The task is to find the biaxial strain in the (001) plane that brings the mean nearest-neighbour distance of Si3N4 (Fd-3m) to 1.805 Å, within 0.001 Å. Each run is a calculation with PBEsol in Quantum ESPRESSO. The allowed settings are -1.6, -0.8, 0, +0.8 and +1.6 %, and no others.

At +0.8 %, the calculation gives 1.808 Å. The value so far is too high. We know that stretching a crystal usually moves its atoms apart. This tells us which side to search. The next setting is 0 %, and it gives 1.805 Å. This lies within the tolerance, so we are done.